This record addresses the following question: at which biaxial strain in the (001) plane does the maximum atomic spin moment of CrSb2 (Pnn2) reach 2.710 μB, within 0.009 μB? The answer is determined by calculations with PBE in Quantum ESPRESSO 7.5. Results exist for the settings -1.5, -0.75, 0, +0.75 and +1.5 % only. Intermediate settings were not computed.

Starting at -1.5 %, the value obtained is 2.531 μB. A value that is too low at the outermost setting leaves only one direction open. This was the outcome of the first run, and the search continued with -0.75 %, which gave 2.571 μB. A straight line through the last two runs reaches the target at about +1.86 %. The nearest available setting is +1.5 %, which gives 2.712 μB. This is within the tolerance, and the search ends here.